## Which of the crystals of four elements has the density we want

Here the search runs over 14 crystals of four elements: the aim is a density of 5.42 g/cm³, within 0.20 g/cm³, and each candidate is calculated on its own with LDA in SIESTA. The candidates and their known values of mean atomic mass are these:

```
candidate     structure  mean atomic mass (u)
AlBAsN              R3m                    32
KLi3Nb4O12           R3                    31
LiGeBO4             I-4                    22
Ga2In6Te3Se5         Pm                   100
ZrTiI2N2           Pmm2                    70
SiGe2SnO8          Pmmm                    35
BaCaZr2O6        P4/mmm                    46
GeSnCO             P3m1                    55
Ga4SbAsP2         I-42m                    67
BaSnSO2          P4/mmm                    64
TaCo3Ru3Mo        P-4m2                    95
TiSnN2Cl2          Pmm2                    44
Co2PtIrSi4           Pm                    77
Mg2GeSnN4            Pc                    37
```

The choice is guided by what earlier results show for crystals of four elements: those with a higher mean atomic mass mostly also have a higher density.

Beginning with KLi3Nb4O12, we obtain a density of 4.70 g/cm³.

Too low, so we turn to a higher mean atomic mass, choosing Mg2GeSnN4 (37 u), which gives 4.81 g/cm³.

From the last two results, the linear estimate is a mean atomic mass of about 70 u. ZrTiI2N2 comes nearest among those not yet tried, with 70 u, and gives 5.52 g/cm³.

At 5.52 g/cm³, ZrTiI2N2 is close enough to 5.42 g/cm³, so the search ends after three runs.